**Finding the biaxial strain in the (0001) plane at which NiSb (NiAs type) reaches a target maximum zone-centre phonon frequency without LO shift**

Calculations at the PET-MAD-S 1.6 level in UPET were used to locate the biaxial strain in the (0001) plane at which NiSb (NiAs type) attains a maximum zone-centre phonon frequency without LO shift of 254.1 cm⁻¹, to within 0.9 cm⁻¹. Runs can be carried out only at -1, 0, +1 and +2 %, with no intermediate settings.

We began at 0 %, which yields 256.6 cm⁻¹.

This exceeds the target, so a second run at +1 % was needed to see which way to proceed, and it gives 262.8 cm⁻¹.

The direction proved wrong, so we continued at −1 %, on the opposite side, where the result is 252.2 cm⁻¹.

Between the neighbouring settings −1 % and 0 %, the result passes through the target of 254.1 cm⁻¹, yet neither of them lies within the tolerance. The setting −1 % comes closest, giving 252.2 cm⁻¹, and a straight line between the two results reaches the target at about −0.6 %.